### Finding the pressure that gives AlGaAg2O4 (C2/m) its target band gap

We want the pressure at which the band gap of AlGaAg2O4 (C2/m) comes to 1.687 eV, give or take 0.020 eV. Calculations with mBJ in VASP should tell us. Structural relaxation was done separately and earlier, with PBEsol. Keep in mind that the calculations can only be done at 0, 5, 10, 15 and 20 GPa.

The first run, at 15 GPa, gives 2.049 eV. Too high so far. One run is not enough to know which way to go, so a second one at 20 GPa follows, giving 2.170 eV. From the last two runs, a linear estimate lands at about 0.0 GPa. The closest setting we can use is 0 GPa. Result: 1.695 eV. That result is within the tolerance, which wraps up the search after three runs.